**Dependence of the volume per atom of Mn2FeSnC (P4/mmm) on strain along [100] under uniaxial stress**

A series of PBE calculations with VASP 6.6.1 was used to identify the strain along [100] under uniaxial stress at which the volume per atom of Mn2FeSnC (P4/mmm) comes to 11.593 Å³, within 0.020 Å³. Calculations are available only at the following settings: -1.5, 0, +1.5 and +3 %.

The first setting, 0 %, gives a value of 11.705 Å³. Because stretching a crystal usually gives it more volume, a value that is too high indicates on which side the target lies. The next run was therefore made at -1.5 % and yielded 11.583 Å³. With the target of 11.593 Å³ reproduced within the tolerance, the search is complete.